### Determination of the strain along [001] under uniaxial stress at which BaSnO3 (cubic perovskite) attains a specified volume per atom

The aim is a volume per atom of 14.805 Å³ (tolerance 0.020 Å³) for BaSnO3 (cubic perovskite), to be reached by adjusting the strain along [001] under uniaxial stress. All runs are carried out with CP2K at the rev-vdW-DF2 level. Only the settings -1, 0, +1 and +2 % can be used for runs.

Starting at +1 %, the calculation yields 14.756 Å³.

So far the value is too low. It is known that stretching a crystal usually gives it more volume, and the search is therefore moved to +2 %, where 14.837 Å³ results. Between the neighbouring settings +1 % and +2 % no further setting is available, and the target of 14.805 Å³ falls between their results. Neither result is within the tolerance. The best approximation is 14.837 Å³, obtained at +2 %. By interpolation along a straight line, the target would be reached at about +1.6 %.